At which pressure does the lattice parameter a of VFeP2S6 (C2) reach 5.8155 Å, to within 0.0060 Å? Calculations with rVV10 in the unnamed code can answer that. Here the choice is restricted: a run can be set up at 0, 1, 2, 3 and 4 GPa, but nowhere else.

The search opens at 0 GPa, with a result of 5.8475 Å. It is well established that pressure usually shortens the lattice parameters. Given that the current value is too high, 2 GPa is the natural next choice, and it yields 5.7851 Å. Going by a straight line through the last two runs, the target should be near 1.0 GPa. The nearest setting, 1 GPa, produces 5.8150 Å. That meets the target: at 1 GPa, the value is 5.8150 Å, after three runs in all.